This search looks for the strain along [1-100] under uniaxial stress that brings the density of Ti2Ta2NbC5 (R3m) to 9.69 g/cm³, with a tolerance of 0.01 g/cm³, using PBEsol calculations run in VASP. Only the settings -3, -2, -1 and 0 % were available for the runs.

The initial setting is 0 %, and it gives 9.58 g/cm³. Because stretching a crystal usually lowers its density, a result that is too low tells us which side of the range to try next. We therefore choose -1 % and obtain 9.63 g/cm³. Based on a linear estimate through the last two runs, the target should lie at about -2.2 %. At -2 %, the nearest available setting, the result is 9.69 g/cm³. This lies within the tolerance, which completes the search.